The search is for one of 9 crystals of four elements with a volume per atom of 22.67 Å³, give or take 0.80 Å³. Each candidate is calculated in turn with PET-OMAD-S in UPET 0.3.1.

The table below gives the mean atomic mass, which is known for all candidates:

| candidate | structure | mean atomic mass (u) |
|---|---|---|
| Sc2TaNbSe6 | R3 | 83.76 |
| AlGa4As2P3 | Cm | 54.86 |
| GaB3Sb2As2 | P3m1 | 61.94 |
| HfAlTlBi2 | P-4m2 | 165.56 |
| Zr2Ge2SeS | P4mm | 73.12 |
| YSc2Al2N5 | R3m | 30.28 |
| LiAuB2C2 | Imm2 | 41.59 |
| AlGaTlP3 | Imm2 | 65.67 |
| Cs2SnPbI6 | P4/m | 135.31 |

The choice is guided by a pattern seen earlier in crystals of four elements. Those whose mean atomic mass is higher mostly have a larger volume per atom.

We start with AlGa4As2P3, which comes out at 21.16 Å³.

The result is below the target, so we turn to a crystal with a higher mean atomic mass, namely AlGaTlP3 (65.67 u), which gives 22.35 Å³.

That matches the target of 22.67 Å³, so this crystal is the one the search was after.